## The minimum direct gap of crystals that contain selenium and the search for a match

Among 12 crystals that contain selenium, we seek one whose minimum direct gap is 1.41 eV, within 0.08 eV. Calculations with LDA (VWN) in FLEUR MaX-R8.1 check the candidates one at a time. Before these calculations, the structures had been relaxed with PBEsol.

The mean atomic mass of every candidate is already known. The table lists it.

```
candidate   structure  mean atomic mass (u)
KLiSe2       P6_3/mmc                  51.0
K4SeS            R-3m                  44.6
Mg3CdSe2S2       Cmm2                  50.9
Mg2SeS          P-4m2                  39.9
ZnCd2SeS2       I-4m2                  72.2
Tl3AsSe3          R3m                 132.1
Zn2TeSe           R3m                  84.3
PbSe        rock salt                 143.1
Cd6Se5S          P3m1                  91.8
Zn2SeS          P-4m2                  60.4
RbLiSe         P4/nmm                  57.1
MgZn2SeS2        P3m1                  49.7
```

Among crystals that contain selenium, a higher mean atomic mass mostly goes with a smaller minimum direct gap, according to earlier results. The search uses this to pick the next candidate.

First up is Mg3CdSe2S2, with a minimum direct gap of 1.99 eV. That is too high. So the next crystal should have a higher mean atomic mass. We pick Zn2TeSe, with 84.3 u. It gives 0.39 eV. Fitting a straight line to the last two results gives a mean atomic mass of about 63.0 u. So Zn2SeS is next, at 60.4 u. Its result is 1.44 eV. This is the crystal the search was looking for.